Selecting one of the crystals of space group P-3m1 that contain palladium by Fermi velocity

Using GPAW with PBE, the Fermi velocity is calculated for candidates from 8 crystals of space group P-3m1 that contain palladium, one at a time, until one reaches 2.0 ×10⁵ m/s within 0.2 ×10⁵ m/s. The candidates and their volume per atom, as obtained in earlier calculations, are tabulated below.

| candidate | volume per atom (Å³) |
|---|---|
| NiPd | 13.32 |
| NiPdSn2 | 19.04 |
| CoPd | 13.38 |
| PdPtTe2 | 22.12 |
| NiPdBi2 | 21.51 |
| AgPdSn2 | 22.14 |
| Al2CuPd | 16.33 |
| PdPtS2 | 16.85 |

For crystals of space group P-3m1 that contain palladium, previous results indicate that the Fermi velocity is mostly higher where the volume per atom is larger, and the search makes use of this.

A first calculation, for PdPtS2, returns 3.5 ×10⁵ m/s. The result lies above the target. The next choice, CoPd, has a smaller volume per atom of 13.38 Å³ and gives 3.7 ×10⁵ m/s. CoPd does not follow the expected trend: its result is further from the target. The volume per atom alone is therefore not a reliable guide, and the search carries on. Since the result is above the target, NiPd is chosen next for its smaller volume per atom of 13.32 Å³. Its result is 2.0 ×10⁵ m/s. The result is within tolerance of the target, which identifies this as the crystal sought.